**Selecting among crystals that contain strontium a crystal with a prescribed formation energy**

Among 13 crystals that contain strontium, one is sought whose formation energy equals -3.055 eV/atom within 0.100 eV/atom. The candidates are calculated one after the other with PBE in VASP.

For each candidate, the volume per atom has already been calculated. The values are as follows.

```
candidate,structure,volume per atom (Å³)
SrPbO3,Cmcm,15.07
SrTiSnPbSe6,F-43m,27.83
SrAuBi,P6_3/mmc,30.79
SrZr2PbO6,I4mm,14.82
Ba2SrSn3O9,P-3m1,14.43
Sr2MnCoO5,P4/mmm,12.55
SrZrAl2O6,Imm2,10.63
SrCuSO,Pmmm,18.49
SrPbS2O8,Pmc2_1,13.66
Sr5Al9,R-3m,25.34
SrNi4PbO6,Cmmm,13.80
SrMn4PbO6,Cmmm,14.87
Sr3Ga6Co2,Immm,22.34
```

Since earlier results for crystals that contain strontium show that a larger volume per atom mostly accompanies a higher formation energy, this relation serves as a guide in choosing among the candidates.

1. The first crystal calculated is SrPbS2O8, with a result of -1.845 eV/atom.
2. The result lies above the target. The next choice is therefore SrZrAl2O6, whose volume per atom of 10.63 Å³ is smaller. Its result is -3.043 eV/atom.

This crystal therefore satisfies the condition, and the search ends after two runs.